Finding the share of Se replaced by S that sets the mean nearest-neighbour distance of HgSe (zinc blende)

The task is to find the share of Se replaced by S at which HgSe (zinc blende) has a mean nearest-neighbour distance of 2.5649 Å, within 0.0050 Å. Each trial is a Stillinger-Weber calculation in LAMMPS. It should be borne in mind that the computations are limited to 0, 25, 50, 75 and 100 %.

We begin at 0 % and obtain 2.6345 Å.

The opening run, at an extreme setting, gave too high a value. That leaves settings on a single side. Next is 25 %, with a result of 2.5804 Å.

We moved in the right direction but fell short, and the next run is therefore at 75 %. It yields 2.5517 Å.

A linear estimate from the last two runs puts the target at roughly 52 %. The nearest setting we can use is 50 %, and there the result is 2.5663 Å.

The value is now close enough to 2.5649 Å, and no further runs are needed.